# Setting the mean nearest-neighbour distance of NiPd (WC type) by means of biaxial strain in the (10-10) plane

At which biaxial strain in the (10-10) plane does the mean nearest-neighbour distance of NiPd (WC type) come to 2.6170 Å, within 0.0010 Å? The search answers this with PBEsol calculations in SIESTA. Calculations are available only at 0, +0.75, +1.5 and +2.25 %.

The search starts at 0 %. The result is 2.5943 Å.

A result that is too low calls for a change of setting. The change is chosen because stretching a crystal usually moves its atoms apart. +0.75 % is taken next. It yields 2.6041 Å.

The straight line through the last two points gives +1.74 %. The nearest possible setting is +1.5 %. There the value is 2.6170 Å.

This is within the tolerance. The search ends here.